# Selection by Fermi velocity within a set of crystals of space group P-4m2

We sought to identify which of 10 crystals of space group P-4m2 has a Fermi velocity of 5.28 ×10⁵ m/s, to within 0.10 ×10⁵ m/s, by calculating the Fermi velocity of one candidate at a time with SCAN in VASP. Earlier calculations provide the volume per atom of each candidate. These are collected in the following table.

| candidate | volume per atom (Å³) |
|---|---|
| GeSnPb2 | 34.859 |
| VWC2 | 12.018 |
| WGeC2 | 12.850 |
| MoSiC2 | 11.699 |
| BSbN2 | 10.380 |
| InAuP2 | 22.082 |
| InAuSb2 | 31.171 |
| PbC3 | 12.047 |
| Sb2AsN | 24.341 |
| TiWC2 | 12.829 |

In previous work on crystals of space group P-4m2, crystals with a larger volume per atom were found for the most part to have a higher Fermi velocity. This observation informed the order in which candidates were examined.

We began with BSbN2, for which the Fermi velocity was calculated to be 4.31 ×10⁵ m/s. Since the value was too low, WGeC2 was calculated next, its volume per atom of 12.850 Å³ being larger. The result was 5.81 ×10⁵ m/s. A linear estimate based on the two latest results puts the target near a volume per atom of 11.977 Å³. The nearest remaining candidate is VWC2, with 12.018 Å³, which yielded 3.87 ×10⁵ m/s. To raise the value, a candidate with a larger volume per atom was selected. TiWC2, with 12.829 Å³, gave 5.24 ×10⁵ m/s. As the value lies within the tolerance, this is the crystal sought, found after four runs.